Search over share of S replaced by Se for a prescribed lattice parameter a of PtSnS4 (single layer)

The share of S replaced by Se is varied until the lattice parameter a of PtSnS4 (single layer) equals 3.649 Å to within 0.008 Å. Each run is a calculation with SevenNet-l3i5 in SevenNet. The set of admissible settings is restricted to 0, 37.5, 50, 87.5 and 100 %.

An initial calculation at 100 % yields 3.801 Å. With the first run placed at the limit of the range and its value above the target, the choice of direction is fixed. The workflow proceeds to 87.5 %, for which the result is 3.774 Å. The straight line through the two latest results crosses the target at about 30 %. Accordingly, the next run is made at 37.5 %, the closest available setting. It gives 3.681 Å. The change was in the correct direction but insufficient. Continuing to 0 % gives 3.648 Å. This is sufficiently close to 3.649 Å, and the search concludes at this point. By interpolation between the runs, exactly 3.649 Å corresponds to a setting of approximately 1.1 %.

The runs described above are listed below in the order in which they were performed.

```
share replaced (%)  a (Å)
100                 3.801
87.5                3.774
37.5                3.681
0                   3.648
```